Finding a crystal with a given density of states near the Fermi level among films that contain scandium

In this exercise, we search 8 films that contain scandium for one with a density of states near the Fermi level of 0.34 states/eV per atom, to within 0.02 states/eV per atom. Each candidate is calculated separately with PBEsol in GPAW 26.7.0. For each candidate, the mean nearest-neighbour distance is known from earlier calculations, as shown in the table.

```
candidate       crystal structure                     film  mean nearest-neighbour distance (Å)
Sc2TaN3(110)                    –  10 Å, Ta at the surface                                2.137
ScInCu2(110)              Heusler                    6.7 Å                                2.705
Sc3In2S5(110)                   –   9 Å, In at the surface                                2.569
LiSc(110)                  P4/mmm                   12.5 Å                                2.938
ScMn2Se3(001)                   –   8 Å, Mn at the surface                                2.610
MgScPd2(111)                    –   8 Å, Pd at the surface                                2.734
ScHf2C3(10-10)              P-3m1                    5.7 Å                                2.115
ScB2(10-11)                P6/mmm                   10.7 Å                                1.982
```

Earlier results for films that contain scandium show that those with a larger mean nearest-neighbour distance mostly have a higher density of states near the Fermi level. We use this to guide the choice.

For LiSc(110), our first candidate, the calculation gives 1.44 states/eV per atom. We need a lower result, which points to a smaller mean nearest-neighbour distance. ScB2(10-11), with 1.982 Å, gives 0.35 states/eV per atom. That is close enough to the target of 0.34 states/eV per atom, so the search ends with this crystal after two runs.